Using r2SCAN in the unnamed plane-wave code, we search for the thickness of a hydrogen-capped film with (110) faces that gives Ge (diamond) an ionisation energy of 4.37 eV, within 0.01 eV. At settings other than 6.1, 10.2, 14.3 and 18.3 Å, no runs could be done.

At 18.3 Å, the first calculation gives 4.34 eV. With the first run at the limit of the range and its value too low, only the settings on the far side were left to try. 10.2 Å came next and gave 4.45 eV. The runs at 10.2 Å and 18.3 Å enclose the target, so we continue at 14.3 Å in between. This gives 4.37 eV. The difference from the target is within the tolerance, and the search was complete after three runs.